# Finding the biaxial strain in the (010) plane that gives Mg2ZnO3 (Immm) a chosen density

We want to find the biaxial strain in the (010) plane at which Mg2ZnO3 (Immm) has a density of 4.932 g/cm³, give or take 0.007 g/cm³. To find it, we run rigid-ion Morse calculations in LAMMPS. The available settings are limited to -2.4, -1.6, -0.8 and 0 %.

We start at 0 % and get 4.786 g/cm³. Our current value is too low, and stretching a crystal usually lowers its density. The search therefore moves to -1.6 %, which gives 4.881 g/cm³. A linear estimate from the last two runs points to about -2.46 %. The nearest setting we can use is -2.4 %, and it gives 4.928 g/cm³. The result is close enough to the target, so we are done after three runs.